This section asks which biaxial strain in the (0001) plane gives Mg2SiSnO6 (R3) a minimum direct gap of 3.752 eV, within 0.040 eV, and answers it with PBEsol+D3(BJ) calculations in the unnamed code. Calculations can be done at -1.5, 0, +1.5 and +3 % and at no other setting.

The search begins at −1.5 %, with a result of 3.932 eV. A value that is too high at the outermost setting leaves a single direction open. The search therefore continues with 0 % and obtains 3.741 eV. This agrees with 3.752 eV to within the tolerance, and the search is complete. An interpolation between runs puts the exact value of 3.752 eV at about −0.09 %.